I searched for the share of O replaced by S at which the mean nearest-neighbour distance of YAuO2 (R-3m) is 2.3850 Å, give or take 0.0200 Å, using PBEsol in SIESTA. Only 0, 50, 75 and 100 % are available as settings for these runs.

At 50 %, the first result was 2.1656 Å. It came out too low. To find out which way to go, I ran 0 % as well and got 2.0872 Å.

On the other side, at 100 %, the result was 2.3956 Å, after the last step had gone the wrong way. This lands close enough to the target of 2.3850 Å, and the search ended after three runs.